For In2Ni3Cu (P-6m2), the pressure is varied until the density is 9.805 g/cm³ within 0.030 g/cm³. All runs use PBEsol in VASP. The settings open to calculation are 0, 3, 6 and 12 GPa, and no others.

At 0 GPa the result is 9.463 g/cm³. The current value is too low. It is known that pressure raises the density. The next setting is therefore 3 GPa, giving 9.646 g/cm³. The last two runs, joined by a straight line, put the target at about 5.6 GPa. The run at 6 GPa, nearest available, gives 9.818 g/cm³. The result is within the tolerance, and the search stops.